Among 9 crystals that contain aluminium, the one with a minimum direct gap of 3.9 eV, within 0.1 eV, is sought. The minimum direct gap is calculated with PBE0 in VASP for one candidate at a time. Prior to these calculations, all structures were relaxed with PBEsol.

Before the search, the mean atomic mass of each candidate is already available, as shown in the following table.

```
candidate           structure  mean atomic mass (u)
AlN                  wurtzite                    20
Al5As4P                   R3m                    47
YAlO3        cubic perovskite                    33
YSc2AlO6                P-6m2                    30
Al2Ga4SbAs5              P3m1                    69
AlBPN                    P3m1                    21
AlAs                 wurtzite                    51
Y2AlGa3N6                P3m1                    42
AlSb                 wurtzite                    74
```

The choice of candidates is guided by earlier results for crystals that contain aluminium, in which a higher mean atomic mass mostly goes with a smaller minimum direct gap.

For AlAs, the first candidate, the calculated minimum direct gap is 3.2 eV. This result is below the target, so a crystal with a lower mean atomic mass is taken next: Y2AlGa3N6, whose mean atomic mass is 42 u. It gives 3.3 eV. The last result falls short of the target. A candidate with a lower mean atomic mass is therefore calculated: YAlO3 (33 u), which yields 5.8 eV. The search was concluded without a match after three runs. Based on the results obtained and the rule used to guide the search, the sought crystal is expected to have a mean atomic mass between 33 u and 42 u, but none of the untried candidates falls within this range. The closest result was obtained for Y2AlGa3N6, with 3.3 eV.